# Search among crystals of space group Cmcm for a crystal with a specified minimum direct gap

To identify a crystal with a minimum direct gap of 1.82 eV (tolerance 0.10 eV) among 13 crystals of space group Cmcm, PBEsol calculations were run in VASP for one candidate at a time. The mean atomic mass was already known for every candidate and is listed below.

| candidate | mean atomic mass (u) |
|---|---|
| VGaO4 | 30.78 |
| MgHf2O5 | 57.66 |
| BaS2 | 67.15 |
| BaMg2S3 | 47.02 |
| SrLuCuS3 | 70.39 |
| K2AgP | 54.26 |
| BaMgSO | 52.42 |
| Al2O3 | 20.39 |
| InBr | 97.36 |
| BaSO4 | 38.90 |
| SrHfO3 | 62.82 |
| Ga2O3 | 37.49 |
| CaAgPO4 | 34.70 |

The choice was guided by earlier results for crystals of space group Cmcm, in which a higher mean atomic mass mostly went with a smaller minimum direct gap.

Starting with SrLuCuS3, we obtained 1.41 eV. As the last result was too low, the search moved to a lower mean atomic mass and took SrHfO3 (62.82 u), giving 3.99 eV. According to a linear estimate, the target corresponded to a mean atomic mass of about 69.19 u. The next candidate was BaS2 (67.15 u), which gave 1.81 eV. This value agreed with the target of 1.82 eV within the tolerance, and the crystal was taken as the one sought.